Among 14 crystals that contain tungsten, a crystal with a density of states near the Fermi level of 0.258 states/eV per atom, within 0.020 states/eV per atom, is sought. Candidates are calculated one after the other with HSE06 in the unnamed plane-wave code. Relaxation of the crystal structures was carried out earlier with r2SCAN.

The mean atomic mass of each candidate is already known and is listed below.

\begin{tabular}{lr}
\hline
candidate & mean atomic mass (u) \\
\hline
VW2Si6 (Fmmm) & 65 \\
WB3 (R-3m) & 54 \\
Nb2W2CN3 (P3m1) & 76 \\
W2MoSi6 (Fmmm) & 70 \\
Ti5Ru4W (P4/mmm) & 83 \\
Ti2NbWSi4 (Pmm2) & 61 \\
Nb3W5 (Im-3m) & 150 \\
CuW (P4/mmm) & 124 \\
Ta5W4Mo (P4/mmm) & 174 \\
Ta2WMoC4 (Pmm2) & 86 \\
AlWMo2 (P4\_2/mmc) & 101 \\
TaWMo2N4 (Pmm2) & 77 \\
Ti2VWSi4 (Pmm2) & 55 \\
Ni2W (Cmcm) & 100 \\
\hline
\end{tabular}

For crystals that contain tungsten, it is known from earlier results that a higher mean atomic mass mostly goes with a higher density of states near the Fermi level. Candidates are chosen with this in mind.

A first calculation was made for Ta5W4Mo, giving 0.624 states/eV per atom. The last result lies above the target, which points to a crystal with a lower mean atomic mass. Ni2W, at 100 u, produces 0.276 states/eV per atom. The result matches the target, 0.258 states/eV per atom, and this crystal is accepted. The search is completed after two runs.